Question: which of 10 crystals of two elements has a maximum zone-centre phonon frequency without LO shift of 168 cm⁻¹, within 10 cm⁻¹? Maximum zone-centre phonon frequency without LO shift was calculated one candidate at a time with PBE+D3(BJ) in the unnamed code. The table lists the mean nearest-neighbour distance for each candidate, from previous calculations.

| candidate | structure | mean nearest-neighbour distance (Å) |
|---|---|---|
| SbI3 | R-3 | 3.02 |
| CdBi2 | I4/mmm | 3.31 |
| PtPb2 | P-3m1 | 2.80 |
| As2Te3 | C2/m | 2.75 |
| Sb2S3 | R-3m | 2.71 |
| SiTe2 | CdI2 type | 2.71 |
| PtTe2 | CdI2 type | 2.71 |
| PbF4 | I4/mmm | 2.07 |
| AuBr | P4_2/ncm | 2.49 |
| VS2 | CdI2 type | 2.33 |

Earlier results for crystals of two elements show that those with a larger mean nearest-neighbour distance mostly have a lower maximum zone-centre phonon frequency without LO shift. That guides the choice here.

1. First candidate: AuBr, with a maximum zone-centre phonon frequency without LO shift of 240 cm⁻¹.
2. Too high. Moving to a larger mean nearest-neighbour distance, I ran SiTe2 (mean nearest-neighbour distance 2.71 Å) and got 300 cm⁻¹.
3. SiTe2 breaks the expected trend, which shows that mean nearest-neighbour distance does not account for everything. Since the value is too high, a larger mean nearest-neighbour distance is needed. SbI3, with 3.02 Å, gives 164 cm⁻¹.

This crystal meets the target within the tolerance. Total: three runs.